For MnB2 (P6/mmm), the mean nearest-neighbour distance depends on the biaxial strain in the (0001) plane. The aim is a mean nearest-neighbour distance of 1.932 Å, within 0.002 Å. We calculate it with PET-OMat-S in UPET. Calculations are available only at the following settings: 0, +0.75, +1.5 and +2.25 %.

At 0 %, the starting point, the value is 1.905 Å. The current value is too low. We recall that stretching a crystal usually moves its atoms apart. This points to +0.75 % as the next setting, and the calculation gives 1.916 Å. A straight line through the last two runs reaches the target at about +1.84 %. The nearest available setting is +1.5 %. It gives 1.926 Å. A straight line through the two latest results suggests about +1.95 %. Since +2.25 % is the nearest setting, we run there. It gives 1.936 Å. Neither +1.5 % nor +2.25 % gives a result within the tolerance, although the target of 1.932 Å lies between them. No other setting lies in between. The closest result is 1.936 Å, from +2.25 %. A straight line between the two points meets the target near +1.95 %.